This search asks which biaxial strain in the (010) plane gives Al2GaInO6 (Cm) a band gap of 2.517 eV, within 0.020 eV. The calculations are done with LDA in SIESTA 5.4.2. Runs can be done at -1.5, -0.75, 0, +0.75 and +1.5 %, but not at any setting in between or beyond.

We start at 0 % and get 2.715 eV. We are above the target, and with only one run we cannot say which way to go. Trying +0.75 % gives 2.624 eV. A linear estimate from the last two runs points to about +1.63 %. We use +1.5 %, the nearest setting we can run, and obtain 2.529 eV. This result is close enough, so no further runs are needed.

For reference, here are all the runs in the order they were carried out.

| strain (%) | band gap (eV) |
|---|---|
| 0 | 2.715 |
| 0.75 | 2.624 |
| 1.5 | 2.529 |